## Finding the biaxial strain in the (001) plane that gives YPtSb (half-Heusler) a prescribed strain normal to the plane

At what biaxial strain in the (001) plane does the strain normal to the plane of YPtSb (half-Heusler) come to 1.415 %? A result within 0.200 % is accepted, and each run is made with PBEsol in the unnamed plane-wave code. The settings at which a calculation may be performed are restricted to -2, -1, +1 and +2 %.

First, the calculation is carried out at -1 %. The result is 0.869 %. It is known that a crystal that is stretched in a plane usually gets thinner across it. With the current value too low, the setting is therefore moved to -2 %, and 1.799 % is obtained. The search is ended without success. Although 1.415 % is bracketed by the results for -2 % and -1 %, both lie outside the tolerance. The best available setting is -2 %, with 1.799 %, while interpolation suggests that the target would be reached at about -1.6 %.